Out of 10 crystals that contain aluminium, one with a band gap of 3.098 eV is sought, within 0.100 eV. Each candidate is calculated in turn with RPBE in VASP 6.6.1. Previous calculations provide the mean nearest-neighbour distance for all candidates:

```
candidate,structure,mean nearest-neighbour distance (Å)
YScAl2O6,I-42m,1.9670
AlBN2,P-4m2,1.7123
Al2Sn,P6_222,2.9878
AlRh,CsCl type,2.6146
AlInAsP,Pmm2,2.4960
ScAlN2,P4/mmm,2.1795
LiAl,Fd-3m,2.7743
SrHfAl2O6,R32,1.9873
Al3As2P,I-4m2,2.4554
AlBAs2,P3m1,2.2184
```

Among crystals that contain aluminium, a larger mean nearest-neighbour distance mostly goes with a smaller band gap, according to earlier results. The search uses this as a guide.

Al2Sn is calculated first. The result is 0.000 eV.

Too low. The search moves to a smaller mean nearest-neighbour distance and takes AlBAs2 (2.2184 Å). Its result is 0.224 eV.

Since the value is too low, AlBN2 is chosen next for its smaller mean nearest-neighbour distance, 1.7123 Å. It gives 3.088 eV.

The result meets the target value 3.098 eV. This crystal is the one sought, found after three runs.